Among 8 crystals that contain silver, the crystal with a band gap of 3.2 eV, within 0.1 eV, was searched for by calculating candidates individually with HLE16 in VASP 6.6.1. The structures were not relaxed in this step but had already been optimised with HSE06.

The mean atomic mass of every candidate is known in advance and is given in the following table.

| candidate | structure | mean atomic mass (u) |
|---|---|---|
| Ag2SiSe3 | Cmc2_1 | 80.12 |
| Cd2Cu3AgI8 | C2 | 109.89 |
| CdAg2I4 | I-42m | 119.39 |
| NbAg3Te3Se | R3m | 109.79 |
| NbAg3Te3Se | Ima2 | 109.79 |
| Cd2CuAg3I8 | C2 | 116.23 |
| LaAlAg2O4 | C2/m | 55.70 |
| CdCuAgI4 | I-4 | 113.06 |

The selection relied on a trend seen in earlier results for crystals that contain silver, in which a higher mean atomic mass usually accompanies a larger band gap.

Ag2SiSe3 was calculated first, with a band gap of 1.5 eV. Since the value was too low, Cd2CuAg3I8 was calculated next, its mean atomic mass of 116.23 u being higher. The result was 3.0 eV. With the result below the target, the search moved to CdAg2I4, whose mean atomic mass is higher at 119.39 u, and obtained 3.3 eV. As the value lies within the tolerance, this is the crystal sought, found after three runs.